The task in this exercise is to find the biaxial strain in the (0001) plane that brings the mean nearest-neighbour distance of Li2TaNbO6 (R-3) to 2.0192 Å, to within 0.0020 Å, using SevenNet-l3i5 as implemented in SevenNet. Calculations are available only at the following settings: 0, +1.5, +3 and +4.5 %.

We begin at 0 % and obtain 2.0090 Å. The value so far is too low. Because stretching a crystal usually moves its atoms apart, the next setting should lie on the side this indicates, so we try +1.5 %. It gives 2.0205 Å. We have reached the target of 2.0192 Å within the tolerance, so we stop. By interpolation, the setting for exactly 2.0192 Å is about +1.33 %.